The question was at which pressure the band gap of MnS (wurtzite) reached 0.539 eV, within 0.050 eV. We answered it with r2SCAN calculations in Quantum ESPRESSO. We did not relax the structures here. That had been done earlier with PBEsol. Runs were possible only at 0, 1.5, 3, 4.5 and 6 GPa.

First we tried 0 GPa. That gave 0.977 eV.

The first run had used the setting at one end of the range. Its result was too high. Only settings on one side were left. The next was 3 GPa. It gave 0.515 eV. The target was 0.539 eV, and this result fell within the tolerance. The search ended.